# The density of SiGe5C2 (R3m) as a function of biaxial strain in the (0001) plane: locating a target value

The aim here is to find the biaxial strain in the (0001) plane at which the density of SiGe5C2 (R3m) comes to 5.235 g/cm³, within 0.020 g/cm³. Each step is an AM05 calculation run in SIESTA. Calculations are available only at -2, -1, 0, +1 and +2 %, so the answer has to be one of these settings.

We begin at 0 % and obtain 5.067 g/cm³.

Because stretching a crystal usually lowers its density and the current value is too low, the search moves to -2 %. The result there is 5.231 g/cm³. We have thus reached 5.235 g/cm³ within the tolerance, and the search finishes here.